The target is an effective hole mass of 1.39 mₑ for W4Te5Se3 (P3m1), with a tolerance of 0.03 mₑ. We vary the biaxial strain in the (0001) plane and compute each setting with rev-vdW-DF2 in VASP. We restrict the calculations to the settings -0.8, 0, +0.8 and +1.6 %, since the setup admits no others.

We begin with a run at +1.6 %. It gives 1.22 mₑ.

With the first setting at the edge of the range and its value too low, the search has only one direction to go. It proceeds to +0.8 %, which gives 1.38 mₑ. This is close enough to the target of 1.39 mₑ, and the protocol ends after two runs.